**Maximum zone-centre phonon frequency without LO shift across crystals that contain hafnium and the search for a target value**

The question here is which of 8 crystals that contain hafnium has a maximum zone-centre phonon frequency without LO shift of 367.5 cm⁻¹, within 10.0 cm⁻¹. The maximum zone-centre phonon frequency without LO shift is calculated with PET-OMAD-S in UPET, one candidate at a time.

The table below lists the mean nearest-neighbour distance for each candidate, taken from earlier calculations.

```
candidate   structure  mean nearest-neighbour distance (Å)
ZrHfTi2Si4         Pm                               2.5228
HfWO5              Cm                               1.8908
Hf3BC2         I4/mmm                               2.2919
ZrHf2Ti2N5       Imm2                               2.1665
ZrHf3Ta2N6         C2                               2.2039
ZrHfTi2N2        Amm2                               2.1272
HfTaC2           R-3m                               2.2441
HfMoSi4          Cmme                               2.6225
```

The choice was guided by earlier results for crystals that contain hafnium, where those with a larger mean nearest-neighbour distance mostly had a lower maximum zone-centre phonon frequency without LO shift.

I started with ZrHf3Ta2N6, which gave 650.2 cm⁻¹. The value is too high, so the next choice was HfMoSi4, whose mean nearest-neighbour distance is larger at 2.6225 Å. It came out at 365.1 cm⁻¹. That matches the target of 367.5 cm⁻¹ within the tolerance, so this is the crystal I was looking for. It took two runs to find it.